Finding a crystal with the right elastic constant C12 among crystals that contain rhodium

Among 13 crystals that contain rhodium, we are looking for one with an elastic constant C12 of 60.6 GPa, within 5.0 GPa. We compute the elastic constant C12 for one crystal after another, using PET-MAD-S 1.6 in UPET.

The table below lists the formation energy for each candidate, taken from earlier calculations.

```
candidate           formation energy (eV/atom)
Li2AlRh (F-43m)                        -0.4896
RhRu3 (P-6m2)                           0.0021
Nb6PtRh (P4/mmm)                       -0.1652
Rh7Sn (Fm-3m)                          -0.1173
Al2CuRh (P3m1)                         -0.2298
RhW (P4/mmm)                           -0.1327
Al3Rh (Cu3Au type)                     -0.5413
Rh2IrSn (I4/mmm)                       -0.1562
RhMo3 (Pm-3n)                          -0.0262
TiV3Rh12 (Im-3m)                       -0.4889
Rb2LiRhBr6 (P-3m1)                     -1.5238
TiAl2Rh (P-6m2)                        -0.5393
Pt5Rh (P4/mmm)                         -0.0240
```

We can use a trend from earlier results: among crystals that contain rhodium, the formation energy and the elastic constant C12 mostly rise together. So when the elastic constant C12 should be higher, we pick a candidate whose formation energy is higher. We start with Nb6PtRh, and its elastic constant C12 comes out as 263.6 GPa. Too high. Rb2LiRhBr6, whose formation energy is -1.5238 eV/atom, is lower in formation energy and gives 9.2 GPa. With the value below the target, Al3Rh is tried next for its higher formation energy of -0.5413 eV/atom. The result is 99.3 GPa. After three runs, the picture is this. Based on our results and the rule behind the search, the wanted crystal should have a formation energy between -1.5238 eV/atom and -0.5413 eV/atom. When we check the untried candidates, not one of them has a formation energy in that interval. So we close the search without finding it. For reference, the closest value we saw was Al3Rh's, 99.3 GPa.